This part records a search among 12 crystals that contain aluminium for a minimum direct gap of 2.02 eV, within 0.10 eV. Each candidate was calculated on its own with PBE in the unnamed plane-wave code.

Earlier calculations give the mean nearest-neighbour distance for all candidates. I list them below.

```
candidate,structure,mean nearest-neighbour distance (Å)
GaAlP2,Pmn2_1,2.3826
Al3InO6,R-3,1.9137
AlP,wurtzite,2.3824
NaAlO2,R-3m,2.0576
Sr4VAlO8,C2/m,2.0892
ScAlO3,cubic perovskite,1.9728
SrHfAl2O6,P4/mmm,1.9929
AlPO4,I-4,1.5762
AlGaO3,Cm,1.8415
Sr4NbAlO8,C2/m,2.1211
InAlSb2,R3m,2.7375
Al2CuAuO4,P-6m2,1.9368
```

Among crystals that contain aluminium, the earlier calculations mostly pair a larger mean nearest-neighbour distance with a smaller minimum direct gap. I applied this rule only to crystals that contain aluminium when choosing the next candidate.

The first candidate was Sr4VAlO8. Its minimum direct gap came out as 1.34 eV. That is too low, so I moved to a crystal with a smaller mean nearest-neighbour distance: Al2CuAuO4, at 1.9368 Å. It gave 2.07 eV. With this result within the tolerance, the search is over after two runs, and this is the crystal I was after.